A search among crystals that contain germanium for a chosen shear modulus

My question here is which of 10 crystals that contain germanium reaches a shear modulus of 82.50 GPa, with a tolerance of 3.00 GPa. I answered it by calculating candidates one after another with SevenNet-0 in SevenNet. The table below gives the mean nearest-neighbour distance for each candidate, as obtained in earlier calculations.

\begin{tabular}{lr}
\hline
candidate & mean nearest-neighbour distance (Å) \\
\hline
Si6GeSnO16 (C2/m) & 1.81 \\
CoAg2GeSe4 (Pmn2\_1) & 2.42 \\
Sc2Ge2Te5 (Cm) & 2.84 \\
SiGeO4 (P2\_1) & 1.67 \\
CsRbGeF6 (F-43m) & 2.14 \\
Pd3PtGe4 (Pm) & 2.53 \\
AuGe2Pb2 (Aea2) & 2.82 \\
Co3PdSiGe (Pm) & 2.35 \\
Ge3Sn3N8 (R-3m) & 2.06 \\
PdPt2RuGe4 (Pm) & 2.52 \\
\hline
\end{tabular}

For crystals that contain germanium, previous results indicate that the shear modulus is mostly lower when the mean nearest-neighbour distance is larger. This tells me which candidate to take next.

1. A first calculation, for Si6GeSnO16, gives 160.04 GPa.
2. This is too high, so I turned to a crystal with a larger mean nearest-neighbour distance: CoAg2GeSe4, whose mean nearest-neighbour distance is 2.42 Å. It gives 11.16 GPa.
3. A straight line through the last two results puts the target at a mean nearest-neighbour distance of about 2.13 Å. Of the remaining candidates, CsRbGeF6 comes nearest, at 2.14 Å, and it gives 5.79 GPa.
4. Contrary to expectation, CsRbGeF6 moves the result away from the target. The mean nearest-neighbour distance is thus only a partial guide, but I keep to the search. Since the value falls short of the target, the next candidate should have a smaller mean nearest-neighbour distance. I chose Ge3Sn3N8 (2.06 Å) and obtained 81.75 GPa.

The search is over: this is the crystal that meets the target of 82.50 GPa.